Which of 12 crystals that contain lead has an effective hole mass of 0.77 mₑ, within 0.10 mₑ? To find out, we calculate the effective hole mass of one candidate after another with PBEsol in VASP. The crystal structures used here had been relaxed beforehand with PBE.

For each candidate, the band gap is already known from previous calculations. The values are:

```json
[
  {"candidate": "LiPbIO", "structure": "C2/m", "band gap (eV)": 2.3},
  {"candidate": "MgPbSeS", "structure": "P3m1", "band gap (eV)": 1.1},
  {"candidate": "Cs2GePbI6", "structure": "P4/m", "band gap (eV)": 1.0},
  {"candidate": "CdPbS2", "structure": "P3m1", "band gap (eV)": 1.2},
  {"candidate": "HfAl2PbO6", "structure": "Imm2", "band gap (eV)": 2.9},
  {"candidate": "BaPbSO5", "structure": "Cm", "band gap (eV)": 3.4},
  {"candidate": "SnPb4SeS4", "structure": "I4mm", "band gap (eV)": 0.3},
  {"candidate": "Cs2SnPbI3Cl3", "structure": "Pmmm", "band gap (eV)": 1.0},
  {"candidate": "HfPbO2F2", "structure": "R3m", "band gap (eV)": 3.3},
  {"candidate": "La2HfPbO6", "structure": "R-3", "band gap (eV)": 2.5},
  {"candidate": "Cs2SnPbI5Cl", "structure": "Pmmm", "band gap (eV)": 1.0},
  {"candidate": "Cs2SnPbICl5", "structure": "Pmmm", "band gap (eV)": 1.1}
]
```

The choice of candidates is guided by earlier results for crystals that contain lead, in which a larger band gap mostly came with a larger effective hole mass. We start with Cs2SnPbI3Cl3, which gives 0.12 mₑ. Since the value is too low, the next candidate is CdPbS2, with a larger band gap of 1.2 eV. Its result is 0.77 mₑ. CdPbS2 meets the target with 0.77 mₑ.